To find the pressure that brings the band gap of H5C9SClO (P-1) to 1.20 eV (within 0.01 eV), I ran a series of vdW-DF-cx calculations in SIESTA. Before these calculations, the geometries had already been relaxed with HSE06+D3. For this I'm restricted to runs at 0, 0.5, 1 and 2 GPa.

I started at 0 GPa and got 1.30 eV. With the first run placed at one end of the range of settings and its result too high, all remaining candidates lie on a single side. Among them, 1 GPa comes next, and it gives 1.24 eV.

The straight line through the last two results hits the target around 1.67 GPa. The closest setting is 2 GPa, and that gives 1.20 eV. Since this is within the tolerance, I ended the search here.